The aim is to find the biaxial strain in the (010) plane at which the mean nearest-neighbour distance of TaNb3P4 (C2) reaches 2.5031 Å, to within 0.0020 Å. Calculations with PET-OMAD-S in UPET are used for this. Calculations are restricted to -3, -1.5, 0, +1.5 and +3 %, with no values in between.

Starting at 0 % gives 2.5156 Å. With the result too high and given that stretching a crystal usually moves its atoms apart, the search moves to -1.5 %: 2.5029 Å. The result is close enough to the target, and no further runs are needed. An exact value of 2.5031 Å would lie at roughly -1.48 %, interpolated between runs.